# Looking through crystals of space group Fm-3m that contain lithium for a given bulk modulus

We're looking among 14 crystals of space group Fm-3m that contain lithium for one with a bulk modulus of 12 GPa, give or take 3 GPa. Each candidate is calculated with MACE-MPA-0 in MACE 0.3.16, one after the other.

We can start from what earlier calculations tell us, namely the mean nearest-neighbour distance of each candidate:

```
candidate  mean nearest-neighbour distance (Å)
BaCaLi2H6                               2.0881
Ba2LiReO6                               2.1405
Ba2LiBrO6                               2.0881
Li6NiCl8                                2.5073
NaLi3                                   3.1511
Li6CdCl8                                2.6163
LiRePb2O6                               2.1119
Li3Zn                                   2.7873
Li3In                                   2.9003
Li3Pb                                   2.9210
LiPb2IO6                                2.1227
CaLi6Cl8                                2.6350
Li6FeCl8                                2.5405
Li3Cd                                   2.8941
```

Earlier results for crystals of space group Fm-3m that contain lithium show that those with a larger mean nearest-neighbour distance mostly have a lower bulk modulus. That gives us a way to choose the next candidate.

We start with Li3Cd, and its bulk modulus comes out at 19 GPa. The result is above the target, so we pick a crystal with a larger mean nearest-neighbour distance, namely Li3Pb at 2.9210 Å, and get 22 GPa. The rule of thumb doesn't hold for Li3Pb: the result got further from the target, so other things matter besides the mean nearest-neighbour distance. Since that's too high, we look for a larger mean nearest-neighbour distance. For NaLi3 the mean nearest-neighbour distance is 3.1511 Å, and the result is 11 GPa. That is within the tolerance, so this crystal is the one we were looking for, found after three runs.